The task is to find the strain along [1-100] under uniaxial stress at which Sr3MgPtO6 (R-3c) has a uniaxial stress of -2.059 GPa, within 0.300 GPa. The runs use LDA in VASP. Results can be obtained for -1.6, -0.8, +0.8 and +1.6 %, and for no other settings.

A first calculation at -1.6 % yields -2.969 GPa. The value so far is too low. Since more stretching needs more tensile stress, the next setting is +0.8 %, which gives 1.406 GPa. The straight line through the last two points meets the target near -1.10 %. Next, then, is -0.8 %, with -1.447 GPa. The target of -2.059 GPa lies between the results for -1.6 % and -0.8 %, which are neighbouring settings, but neither result is within the tolerance. The closest is -0.8 %, with -1.447 GPa. A straight line between the two results reaches the target at about -1.12 %.